Among 9 crystals of space group Cmmm, the search looks for one whose mean nearest-neighbour distance comes to 1.94 Å, give or take 0.02 Å, calculating candidates one by one with MACE-MPA-0 in MACE. Each candidate comes with a known mean atomic mass, collected in the table below.

| candidate | mean atomic mass (u) |
|---|---|
| NbW5 | 168.7 |
| TaSbSe4 | 103.1 |
| VCoS4 | 39.7 |
| Mn3Co2NiGe6 | 64.8 |
| Ge3PbO8 | 46.1 |
| VWSi4 | 57.9 |
| Mn3GaCo4 | 58.8 |
| TaV | 115.9 |
| ZrHf2NbO8 | 55.8 |

Past results for crystals of space group Cmmm suggest that a higher mean atomic mass mostly comes with a larger mean nearest-neighbour distance. The search leans on that tendency when picking candidates.

The calculation begins with TaSbSe4 and returns 2.60 Å. The value lies above the target. A lower mean atomic mass is needed, and Ge3PbO8, with 46.1 u, gives 1.94 Å. This is within the tolerance of the target value, so this crystal is the answer.